## Which of the crystals that contain nitrogen has the required minimum direct gap

The problem is to find which of 10 crystals that contain nitrogen has a minimum direct gap of 4.302 eV, within 0.100 eV. The minimum direct gap is calculated with optB88-vdW in Quantum ESPRESSO, for one candidate at a time. The structures on which these results rest had been relaxed with r2SCAN beforehand.

We have at our disposal the mean atomic mass of each candidate, listed in the table below.

```
candidate        mean atomic mass (u)
CdCN2 (R-3m)                     38.1
Y6ScAlN8 (R-3m)                  44.8
Y6ScInN8 (R-3m)                  50.3
MgGeN2 (R-3m)                    31.2
CaCN2 (R-3m)                     20.0
SnCN2 (R-3m)                     39.7
MgCN2 (R-3m)                     16.1
Y6ScGaN8 (R-3m)                  47.5
Sc4InN5 (I4/m)                   36.5
SrCN2 (R-3m)                     31.9
```

For crystals that contain nitrogen, earlier results indicate that the minimum direct gap is mostly smaller where the mean atomic mass is higher. The choice of candidate is guided accordingly. Starting with MgCN2, we obtain 4.674 eV. The value lies above the target, which points to a crystal with a higher mean atomic mass. For CaCN2, with 20.0 u, the result is 4.326 eV. This meets the requirement, and the search is complete after two runs.